The task for Si (diamond) is to find the shear strain ε_xy that brings its minimum direct gap to 2.16 eV, within 0.02 eV, using LDA calculations in the unnamed code. Of all possible settings, only 0, +0.29, +0.57, +0.86, +1.14, +1.43, +1.71 and +2 % can be used in a run.

Run 1, at +0.86 %, comes out at 2.35 eV.
That is too high, and one run does not show which way to move, so a second run goes at +1.71 %. It gives 2.17 eV.
This meets the tolerance. Search finished.